I am searching 10 crystals that contain sodium for a band gap of 2.64 eV, within 0.10 eV, calculating one candidate at a time with PBE in SIESTA.

Earlier calculations give the following formation energies for the candidates:

| candidate | formation energy (eV/atom) |
|---|---|
| Na4TaSb3O12 (P-1) | -1.704 |
| NaSrInHg (P4/nmm) | -0.353 |
| NaNbSO2 (P4/mmm) | -1.986 |
| KNa3I4 (Pm-3m) | -1.634 |
| K3NaAg8 (P3m1) | -0.037 |
| CsNaCd8P6 (Pmmm) | -0.158 |
| Na3Ag2Cl5 (C2/m) | -1.399 |
| Na4AsF (R-3m) | -1.073 |
| NaLiO (half-Heusler) | -1.435 |
| Na3SbS4 (I-43m) | -0.799 |

I go by a trend among crystals that contain sodium: a higher formation energy usually comes with a smaller band gap. First run: NaLiO, with a band gap of 2.87 eV. Above target. Next candidate: Na3Ag2Cl5, formation energy -1.399 eV/atom, which is higher. It gives 2.67 eV. That matches 2.64 eV within tolerance, so I have my crystal.